Finding the share of Ge replaced by Sn that gives Si11Ge3C2 (Cm) a set lattice parameter a

PBEsol calculations in GPAW are used to find the share of Ge replaced by Sn at which Si11Ge3C2 (Cm) has a lattice parameter a of 25.885 Å, to within 0.050 Å. The available settings are 0, 33.3, 66.7 and 100 %, and no runs can be made at other values.

Starting at 33.3 %, the result is 25.481 Å. The value is below the target, and the direction is not yet known. Second run at 66.7 % gives 25.898 Å. That lies close enough to the target of 25.885 Å, and the search stops here after two runs. Exactly 25.885 Å corresponds to about 65.7 %, by interpolation.